Which pressure brings the Debye temperature of TiC (rock salt) to 841.0 K, within 1.0 K? PET-OMAD-S calculations in UPET 0.3.1 give the answer. Runs are possible only at 0, 3, 6 and 12 GPa.

First run at 0 GPa: 862.4 K. Because the first run already sits at the end of the available range and its result is too high, the search continues on the one remaining side with 6 GPa, which yields 850.6 K. A straight line through the two latest runs hits the target at about 10.9 GPa. At 12 GPa, the nearest available setting, the result is 841.6 K. The target, 841.0 K, is reached within tolerance, so the search ends here after three runs.

The table lists every run from this page in the order it was made.

\begin{tabular}{lr}
\hline
pressure (GPa) & elastic Debye temperature (K) \\
\hline
0 & 862.4 \\
6 & 850.6 \\
12 & 841.6 \\
\hline
\end{tabular}